## Tuning the volume per atom of ZnF2 (rutile) through the pressure

Here is our question. At which pressure does the volume per atom of ZnF2 (rutile) reach 10.91 Å³, within 0.04 Å³? We answer it with LDA calculations in CP2K 2026.2. Keep in mind that only a few settings are available. They are 0, 3, 6, 9 and 12 GPa.

At 6 GPa, the first calculation yields 10.71 Å³. The current value is too low. Here the physics helps, since pressure lowers the volume per atom. The next setting is therefore 3 GPa. It gives 10.93 Å³. We have hit the target within the tolerance. The search is over. If we interpolate between the runs, we can go one step further. Exactly 10.91 Å³ would be reached near 3.27 GPa.